**Young's modulus among crystals that contain tungsten**

Goal: find, among 11 crystals that contain tungsten, a crystal whose Young's modulus is within 10 GPa of 269 GPa. The Young's modulus of each candidate is calculated separately with r2SCAN in the unnamed code. The candidates and their volumes per atom, as obtained in earlier calculations, are as follows.

```
candidate  structure  volume per atom (Å³)
ScWO4           Cmmm                 11.58
Ru2W           P-3m1                 14.63
WMoC          Pmn2_1                 12.41
NbAlWC         P-6m2                 13.83
TiAlIrW        F-43m                 14.74
Ti3Al2WC2       P3m1                 13.55
PtWMo2        P4/mmm                 15.45
WN2            P-6m2                  9.52
Ta2WCN2         P3m1                 10.69
TiW2          I4/mmm                 15.92
NbWSi4        P4/mmm                 13.98
```

Within crystals that contain tungsten, earlier results link a larger volume per atom to a lower Young's modulus in most cases. Candidates are chosen with this in mind.

We start with TiW2: 133 GPa. Since the value is below the target, the next candidate has a smaller volume per atom: NbWSi4 at 13.98 Å³, giving 410 GPa. From a straight line through the last two points, the target lies at a volume per atom of about 14.97 Å³, so TiAlIrW, the nearest remaining candidate at 14.74 Å³, is next and gives 224 GPa. A linear estimate from the last two results points to a volume per atom near 14.56 Å³. The closest remaining candidate is Ru2W, at 14.63 Å³, with 269 GPa. This crystal meets the target of 269 GPa, and the search stops here.